Using WC in SIESTA 5.4.2, we went through 10 crystals of space group R-3m one candidate at a time, looking for one with a Fermi velocity of 5.38 ×10⁵ m/s, within 0.10 ×10⁵ m/s.

The mean nearest-neighbour distance of each candidate is known from earlier calculations and is listed below.

```
candidate  mean nearest-neighbour distance (Å)
NiAgO2                                  1.9768
CuAuTe2                                 2.7592
TiCuO2                                  1.9102
NiAuO2                                  1.9772
V2AlC                                   2.1966
Nb2AlC                                  2.3536
NiCu2Ag                                 2.5058
Hg2SeS                                  2.7658
Ti2AlC                                  2.2961
ZrTaSi2                                 2.5903
```

In earlier results for crystals of space group R-3m, candidates with a larger mean nearest-neighbour distance mostly also had a higher Fermi velocity, so we let the mean nearest-neighbour distance steer the search.

First in line is TiCuO2. Its Fermi velocity is 3.05 ×10⁵ m/s. The result falls short of the target, which points to a larger mean nearest-neighbour distance. We therefore take Ti2AlC (2.2961 Å) and obtain 3.95 ×10⁵ m/s. This is too low, so we turn to a crystal with a larger mean nearest-neighbour distance: NiCu2Ag, whose mean nearest-neighbour distance is 2.5058 Å. It gives 5.40 ×10⁵ m/s. This meets the target of 5.38 ×10⁵ m/s within the tolerance, so the search ends with this crystal.